### Finding the strain along [010] under uniaxial stress that gives SiGeN2O (Cm) a chosen volume per atom

The strain along [010] under uniaxial stress is varied until the volume per atom of SiGeN2O (Cm), calculated with CHGNet 0.3.0+D3(BJ) in the chgnet package, lies within 0.020 Å³ of 12.784 Å³. The choice is limited to -3, -1.5, 0, +1.5 and +3 %, since runs are possible only there.

Starting at 0 %, the value is 12.567 Å³. The value so far is too low. Since stretching a crystal usually gives it more volume, the next setting is +3 %, which gives 12.788 Å³. This meets the target: at +3 % the value is 12.788 Å³, found after two runs.